Target volume per atom for TiNbRu2 (P4/mmm): search over share of Ru replaced by Co

For TiNbRu2 (P4/mmm), the share of Ru replaced by Co giving a volume per atom of 13.83 Å³ within 0.07 Å³ is located by calculations with PBEsol in VASP. Runs can be performed at 0, 25, 50, 75 and 100 %, and at no other setting.

The search starts at 50 %, with a result of 14.22 Å³. Too high so far. The direction cannot be inferred from a single run, so the next run is at 25 %, with a result of 14.55 Å³.

A straight line through the last two runs reaches the target at about 80 %. The nearest available setting is 75 %, which gives 13.83 Å³. The deviation from the target is within the tolerance. The search therefore ends.